The question is: what biaxial strain in the (0001) plane brings the band gap of RbLaS2 (R-3m) to 2.52 eV, to within 0.01 eV? The calculations use PBEsol in FLEUR. Before these calculations, the structures had been relaxed with PBE, which is a different method. Runs can be done at -2, -1, 0, +1 and +2 %, and at no other setting.

The first run, at 0 %, gives 2.57 eV.

Too high. A single run does not say which way to change the setting, so the next run is at −1 %. It gives 2.52 eV. This is within the tolerance, so the search ends.